For YTaO4 (P2/c), the volume per atom is to be brought to 12.557 Å³, within 0.006 Å³, by varying the strain along [010] under uniaxial stress. Calculations with PBE in VASP supply the values. Calculations are available only at -0.5, 0, +0.5 and +1 %.

Starting at 0 %, the calculation returns 12.598 Å³. So far the result is too high. It is known that stretching a crystal usually gives it more volume. The search therefore moves to -0.5 %, which gives 12.560 Å³. This meets the tolerance. The search is complete.